Finding the wanted formation energy among crystals that contain magnesium

Which of 9 crystals that contain magnesium has a formation energy of −2.172 eV/atom, to within 0.060 eV/atom? I answer it with SevenNet-l3i5 in SevenNet, one candidate after another. We already have the volume per atom for every candidate from earlier calculations. They are:

```
candidate             volume per atom (Å³)
MgZrGaRu (F-43m)                    17.320
Mg2Cd3Te4Se (Cm)                    34.126
MgP2O6 (C2/m)                       12.010
Mg2GaInO5 (P6_3/mmc)                12.158
Mg2SeS (P6_3mc)                     24.992
MgSnO3 (Cm)                         11.607
MgZnCdSe3 (P3m1)                    26.842
MgZn2SnO4 (P3m1)                    13.944
MgZnCd2S4 (P3m1)                    23.895
```

Among crystals that contain magnesium, a larger volume per atom mostly goes with a higher formation energy, according to earlier results. That guides which candidate I try.

MgZrGaRu goes first, at −0.325 eV/atom. Too high, so I move to a smaller volume per atom. MgP2O6 has 12.010 Å³ and comes out at −2.135 eV/atom. That is within the tolerance, so this is the crystal the search was for.